## Adjusting strain along [0001] under uniaxial stress to reach a chosen uniaxial stress in AlBN2 (R3m)

Goal for AlBN2 (R3m): find the strain along [0001] under uniaxial stress that gives a uniaxial stress of -2.998 GPa, to within 0.600 GPa. Runs are done in VASP 6.6.1 at the PBEsol level. Calculations are limited to -1, -0.5, +0.5 and +1 %.

Run 1, at +0.5 %, yields 3.178 GPa.
So far the value is too high. Known from physics: more stretching needs more tensile stress. Next run uses -1 % and gives -6.473 GPa.
Straight-line estimate: -0.46 %. The run at -0.5 %, nearest to it, yields -3.220 GPa.
Target reached, and the search ends after three runs.

In the order they were carried out, the runs were as follows.

\begin{tabular}{lr}
\hline
strain (\%) & uniaxial stress (GPa) \\
\hline
0.5 & 3.178 \\
-1 & -6.473 \\
-0.5 & -3.220 \\
\hline
\end{tabular}